This exercise finds the biaxial strain in the (0001) plane giving MgZnO2 (R-3m) a Debye temperature of 541.8 K, within 4.0 K. All runs are PBEsol calculations in Quantum ESPRESSO 7.5. Only the settings 0, +1.5, +3 and +4.5 % are available for runs.

Starting at 0 % gives 625.8 K. The first result, taken at an end of the range, was too high. This leaves only one direction open. Running with +1.5 % gives 601.7 K.

A straight line through the last two points hits the target at about +5.2 %. At +4.5 %, the closest available, we obtain 541.3 K. The deviation from the target of 541.8 K is within the tolerance, so no further runs are needed.